Using PBEsol in VASP 6.6.1, we calculate the mean nearest-neighbour distance of 11 crystals that contain magnesium one at a time until one reaches 2.118 Å, within 0.030 Å.

The mean atomic mass is known for all candidates. The table collects it.

| candidate | mean atomic mass (u) |
|---|---|
| MgZnCo4O8 (F-43m) | 32 |
| Mg8SiGe3 (Pm-3m) | 37 |
| Mg3ZnO4 (P-43m) | 25 |
| MgCdTe2 (R-3m) | 98 |
| Mg4HfTiO8 (P222_1) | 32 |
| BaMgHfTiO6 (F-43m) | 48 |
| MgHgS2 (R3m) | 72 |
| Mg2Zn3CdTe2Se4 (Cm) | 77 |
| MgAg2GeS4 (I-42m) | 55 |
| LiMg2Au (Heusler) | 63 |
| Mg3CdH8 (Cmmm) | 16 |

Among crystals that contain magnesium, a higher mean atomic mass mostly goes with a larger mean nearest-neighbour distance, according to earlier results. This guides our next pick. Our first choice, Mg2Zn3CdTe2Se4, yields 2.522 Å. That is too high, so we turn to a crystal with a lower mean atomic mass: BaMgHfTiO6, with 48 u. It gives 2.135 Å. The result lies within the tolerance of the target, which makes this the crystal we seek.